The question is at which biaxial strain in the (0001) plane the minimum direct gap of Ge3N4 (P6_3/m) reaches 1.890 eV, within 0.040 eV. Calculations with PBEsol in VASP answer it. Runs are possible only at the following settings: 0, +1, +2 and +3 %.

At 0 %, the first run gives 2.133 eV.

Step one took the extreme setting. The value came out too high. This leaves settings on a single side. +1 % is chosen next. The result is 1.909 eV.

This value is within the tolerance around the target of 1.890 eV. The search is complete after two runs.